Among 11 sheets that contain selenium, we looked for an electron affinity of 3.66 eV, within 0.05 eV. The electron affinity was computed with r2SCAN+D3(BJ) in VASP for one candidate at a time. The structures used here had been relaxed with PBE+D3(BJ). Earlier calculations give the band gap of every candidate. These values are listed below.

```
candidate             form  band gap (eV)
Sb4Se3S3          2 layers           1.13
SnSe2         single layer           1.04
Bi2Sb4Te3Se6      2 layers           0.75
Bi4Se3S3          2 layers           0.84
Bi2Te2Se          3 layers           0.54
Bi2Se3            2 layers           0.74
Sn3Se2S4          2 layers           1.18
GeSn3Se8          2 layers           0.52
Al2SeS            2 layers           2.04
Sb2Se3        single layer           1.05
P2Se3             2 layers           1.87
```

The choice of candidates followed a trend from earlier results for sheets that contain selenium. In these, the electron affinity mostly falls as the band gap rises.

We began with Sb2Se3, which gives 4.29 eV.

The value is too high. The next candidate, P2Se3, has a larger band gap of 1.87 eV and gives 3.65 eV.

The result is within the tolerance, so the search ends with this crystal after two runs.